## Selecting from crystals that contain nitrogen by density

Among 11 crystals that contain nitrogen, we look for a density of 8.314 g/cm³, allowing a tolerance of 0.300 g/cm³. The density is computed with r2SCAN in VASP, one candidate at a time. For all candidates, the mean atomic mass is known in advance, as given in the following table.

```
candidate   structure  mean atomic mass (u)
TaMo2CN2         Amm2                 68.81
Mg4Si3GeN8         P1                 22.89
AlInSbN           R3m                 69.39
In4SbP2N        P-4m2                 82.12
Sc4InBN6         P3m1                 32.46
Sc3Al2InN6       Pmm2                 32.31
AlWCN            P3m1                 59.21
Ta3V2N5          Amm2                 71.48
YSc2In2N5        I4mm                 47.85
ScGaN2            R3m                 35.67
Fe3RhN          Pm-3m                 56.89
```

Among crystals that contain nitrogen, a higher mean atomic mass has mostly gone together with a higher density in earlier results, and the choice of candidates is guided by this.

We start with TaMo2CN2, which gives 10.948 g/cm³. This is too high, so a crystal with a lower mean atomic mass comes next: YSc2In2N5, whose mean atomic mass is 47.85 u. It gives 6.272 g/cm³. A linear estimate from the last two results places the target near a mean atomic mass of 57.00 u. The closest remaining candidate is Fe3RhN (56.89 u), which yields 8.329 g/cm³. With 8.329 g/cm³, Fe3RhN meets the target, so three runs were needed in total.